**Finding the share of Sc replaced by Y that gives ScN (rock salt) a set band gap**

For ScN (rock salt), we search for the share of Sc replaced by Y that brings the band gap to 0.553 eV. A result within 0.010 eV counts as a match. The method is r2SCAN, and the program is VASP 6.6.1. The relaxation of the structures was done beforehand, with PBEsol. The runs are limited to 0, 25, 50, 75 and 100 %.

We start at 25 %. The result is 0.310 eV. The value is too low. With only one run, we do not know which direction helps. We try 0 % next and get 0.288 eV. The last step went the wrong way. So the next run is at 75 %, on the other side. It gives 0.483 eV. The last change was in the right direction. It was not enough, so we go on to 100 %. This gives 0.555 eV. This result is within the tolerance. The search took four runs in total. To reach exactly 0.553 eV, interpolation between the runs suggests a setting of about 99.3 %.